The pressure is sought at which Sb (Pm-3m) has a mean nearest-neighbour distance of 3.033 Å (tolerance 0.002 Å). Runs are done with PBEsol in GPAW 26.7.0. The search is confined to 0, 0.5, 1, 1.5 and 2 GPa, since runs are possible at these settings only.

A first run at 0 GPa gives a value of 3.054 Å. The result so far is too high, and pressure usually brings the atoms closer together. On that basis the search continues with 1 GPa, which returns 3.038 Å. The last two runs, joined by a straight line, point to roughly 1.31 GPa. Run at 1.5 GPa: 3.030 Å. The search stops here without a result inside the tolerance. The target, 3.033 Å, falls between the values from the neighbouring settings 1 GPa and 1.5 GPa. Setting 1.5 GPa gives the closest value, 3.030 Å. By linear interpolation, the target would be reached at about 1.31 GPa.